# Tuning the lattice parameter b of InAgIN (I2_12_12_1) by share of Ag replaced by Au

At which share of Ag replaced by Au does the lattice parameter b of InAgIN (I2_12_12_1) come to 13.2657 Å, within 0.0300 Å? Calculations with PBE in VASP 6.6.1 are used to answer this. The available settings are limited to 0, 25, 50, 75 and 100 %.

A first run at 50 % yields 13.1014 Å. The result lies below the target. With only one run the trend is unknown, so 25 % is tried next and gives 12.9943 Å.

A straight line through the last two runs reaches the target at about 88 %. The nearest available setting is 100 %, which gives 13.3699 Å. From a straight line through the two latest points, the target lies at about 79 %. At 75 %, the nearest setting, the result is 13.2646 Å. The result lies close enough to the target of 13.2657 Å, so no further run is needed.